The aim is to find, among 16 crystals that contain gold, a crystal whose phonon-limited resistivity at 300 K is within 0.7 μΩ cm of 20.9 μΩ cm. Each candidate is calculated in turn with r2SCAN in the unnamed code.

Earlier calculations give the following values of Drude plasma energy for the candidates.

| candidate | structure | Drude plasma energy (eV) |
|---|---|---|
| InNiAu2 | I-4m2 | 6.41 |
| AuRhSn2 | P-3m1 | 6.89 |
| AgAu3 | Pmm2 | 8.42 |
| In2Ni2Au | P3m1 | 5.71 |
| CoAuSn4 | P4/mmm | 4.94 |
| Cu3Au | Cu3Au type | 7.60 |
| In2Cu2Au | P3m1 | 6.88 |
| AuSn | NiAs type | 7.49 |
| YAu2 | I4/mmm | 4.91 |
| In4CuAu | P4/mmm | 7.45 |
| Au3Pt | I4/mmm | 6.90 |
| NaAu2 | cubic Laves | 5.79 |
| AuSnSb | Pmn2_1 | 4.69 |
| LuAu2 | I4/mmm | 5.22 |
| InAuSn | half-Heusler | 6.69 |
| BaIn2AuGe | I4mm | 4.34 |

Previous results for crystals that contain gold link a higher Drude plasma energy mostly to a lower phonon-limited resistivity at 300 K, and the choice is based on this.

The search begins with NaAu2, with a phonon-limited resistivity at 300 K of 11.0 μΩ cm. Too low. The next candidate has a lower Drude plasma energy: BaIn2AuGe, at 4.34 eV, gives 22.6 μΩ cm. From the last two results, a straight line suggests a Drude plasma energy of about 4.55 eV. AuSnSb, with 4.69 eV, is nearest among the rest and gives 20.9 μΩ cm. This is the crystal sought, and the search ends.